Among 11 films that contain gallium, we look for a band gap of 3.5 eV, with a tolerance of 0.1 eV. The band gap is calculated with r2SCAN in the unnamed code, one crystal after another. Earlier calculations give the mean nearest-neighbour distance for every candidate, as listed here.

| candidate | crystal structure | film | mean nearest-neighbour distance (Å) |
|---|---|---|---|
| SrAlGaS4(100) | P4/nbm | 11.0 Å | 2.38 |
| Ti2GaPt2Sb(110) | I-42d | 6.4 Å | 2.55 |
| GaIn2As3(11-20) | P3m1 | 6.4 Å | 2.54 |
| TaGaO4(001) | P2/c | 12.4 Å | 1.90 |
| GaHgSbTe(11-20) | R3m | 4.4 Å | 2.64 |
| GaP(110) | zinc blende | 5.8 Å | 2.33 |
| TiGa3(111) | Cu3Au type | 11.4 Å | 2.70 |
| AlGa8Ni6(0001) | R-3 | 9.7 Å | 2.40 |
| HfTiGa2As2(100) | C2 | 8.9 Å | 2.63 |
| GaInBiAs(11-20) | R3m | 6.6 Å | 2.57 |
| GaInO3(0001) | R-3 | 18.8 Å | 1.98 |

In earlier results for films that contain gallium, a larger mean nearest-neighbour distance usually came with a smaller band gap. The search makes use of this.

The search begins with TiGa3(111). Its calculated band gap is 0.0 eV. Since the value is too low, we move to TaGaO4(001), which has a smaller mean nearest-neighbour distance (1.90 Å). The result is 3.5 eV. The search ends here, since this crystal is the one sought.